## Finding the right share of In replaced by Al for a chosen bulk modulus in InP (zinc blende)

At which share of In replaced by Al does the bulk modulus of InP (zinc blende) reach 87.28 GPa, to within 0.90 GPa? Calculations with PBEsol in GPAW can answer that. Here the choice is restricted: a run can be set up at 0, 25, 50, 75 and 100 %, but nowhere else.

A first calculation is made at 75 %. It returns 81.88 GPa. With the value too low and no direction yet known, the next calculation goes to 50 %. It returns 77.20 GPa. That move led away from the target. Turning around, a run at 100 % yields 86.82 GPa. That meets the target within the tolerance, so no further runs are needed.

Here are all of those runs side by side, in the order in which they were carried out.

```
share replaced (%)	bulk modulus (GPa)
75	81.88
50	77.20
100	86.82
```